Here the question is at what biaxial strain in the (001) plane the mean nearest-neighbour distance of Hf2PdH2 (I4/mmm) comes to 2.2292 Å within 0.0005 Å, and it is answered by PBE calculations run in VASP. Only the settings -1.5, 0, +1.5 and +3 % were accessible in the calculations.

A value of 2.2344 Å is obtained in the first run, at 0 %. Because stretching a crystal usually moves its atoms apart, a result that is too high points to −1.5 % as the next setting. That run gives 2.2294 Å. This meets the target: at −1.5 % the value is 2.2294 Å, after two runs in total.